Screening crystals that contain gallium by maximum zone-centre phonon frequency without LO shift

Task: among 13 crystals that contain gallium, find one with a maximum zone-centre phonon frequency without LO shift of 524.2 cm⁻¹, within 20.0 cm⁻¹. I compute one candidate at a time, using SevenNet-0 in SevenNet. Each candidate's bulk modulus, taken from earlier calculations, is shown below.

| candidate | structure | bulk modulus (GPa) |
|---|---|---|
| GaIn2BAs4 | Pm | 54 |
| ScGaN2 | P3m1 | 143 |
| Ga4P3F3 | Cm | 47 |
| LuGa2Ni2C | I4/mmm | 133 |
| AlGaAg2O4 | Pc | 101 |
| ZnGaAgSe3 | Cm | 49 |
| GaIn6As7 | R3m | 42 |
| Ga3CoCu | P3m1 | 110 |
| YScGa2O6 | P-3m1 | 167 |
| Al3Ga4InN8 | Cm | 181 |
| LaGa2BiO6 | P4/mmm | 174 |
| YAl2GaO6 | R3 | 176 |
| La2AlGaO6 | R-3 | 167 |

Among crystals that contain gallium, a higher bulk modulus has mostly gone with a higher maximum zone-centre phonon frequency without LO shift in earlier results. This guides my choice. I start with LaGa2BiO6. Its maximum zone-centre phonon frequency without LO shift comes out at 630.1 cm⁻¹. The result is above the target, so the next pick has a lower bulk modulus. That is ScGaN2, with 143 GPa, and it gives 610.1 cm⁻¹. That is above the target. Next is Ga3CoCu, with a lower bulk modulus of 110 GPa. Result: 230.5 cm⁻¹. A linear estimate gives a bulk modulus of about 136 GPa. Among the remaining candidates, LuGa2Ni2C is closest with 133 GPa. It gives 605.2 cm⁻¹. I made four runs in total and found nothing. Judging by those results and the search rule, the wanted bulk modulus lies between 110 GPa and 133 GPa. I have no untried candidate there. The closest I got was 605.2 cm⁻¹, for LuGa2Ni2C.